Among 11 crystals of three elements, one with an effective hole mass of 0.56 mₑ is sought. The tolerance is 0.07 mₑ. Candidates are calculated one after the other with PBE in FLEUR. Before these calculations, the structures had been relaxed with PBEsol. For each candidate, the band gap is known from previous calculations. The table collects these values.

\begin{tabular}{lrr}
\hline
candidate & structure & band gap (eV) \\
\hline
Pb2SeS & P3m1 & 1.14 \\
GeTeO4 & Cmmm & 0.52 \\
InBN2 & P-4m2 & 0.82 \\
K4HgAs2 & R-3m & 0.81 \\
LaLuO3 & P6\_3/mmc & 3.25 \\
TiSiC2 & R3m & 1.29 \\
YNiSb & half-Heusler & 0.33 \\
LiCdP & half-Heusler & 0.74 \\
Mg3Zn2O5 & R-3m & 2.47 \\
MgPbSe2 & R-3m & 0.74 \\
NaCrS2 & R-3m & 1.00 \\
\hline
\end{tabular}

The candidates are crystals of three elements. For such crystals of three elements, earlier results link a larger band gap with a larger effective hole mass in most cases. The choice relies on this link. The search starts with Mg3Zn2O5. The result is 1.17 mₑ. This lies above the target. The search moves to a smaller band gap. The candidate is TiSiC2 (1.29 eV), and it gives 1.37 mₑ. For TiSiC2, the value went the wrong way. The rule of thumb failed here. The band gap alone does not decide. The search continues. Being above the target, this points to a smaller band gap, so we try GeTeO4 at 0.52 eV. It yields 0.55 mₑ. This crystal is the one sought. The search ends.